# Search over pressure for the maximum zone-centre phonon frequency without LO shift of ZnSiN2 (P3m1)

The aim is the pressure at which ZnSiN2 (P3m1) has a maximum zone-centre phonon frequency without LO shift of 1002.9 cm⁻¹, within 1.0 cm⁻¹. Runs with PET-OMAD-S in UPET are used to find it. The available settings are limited to 0, 1.5, 3, 4.5 and 6 GPa.

The search starts at 0 GPa, which gives 999.0 cm⁻¹. With the extreme setting, the first result was too low. The search therefore continued on the one remaining side with 3 GPa, which gave 1013.3 cm⁻¹. A straight line through the last two runs reaches the target at about 0.8 GPa. The nearest available setting, 1.5 GPa, gives 1006.3 cm⁻¹. The target of 1002.9 cm⁻¹ falls between the results of the neighbouring settings 0 GPa and 1.5 GPa. No setting lies between them, and neither result is within the tolerance. 1.5 GPa gives the closest value, 1006.3 cm⁻¹. Linear interpolation estimates the crossing at about 0.8 GPa.

All runs are listed below in the order in which they were carried out.

```
pressure (GPa)  max. phonon at Γ, no LO shift (cm⁻¹)
0                                              999.0
3                                             1013.3
1.5                                           1006.3
```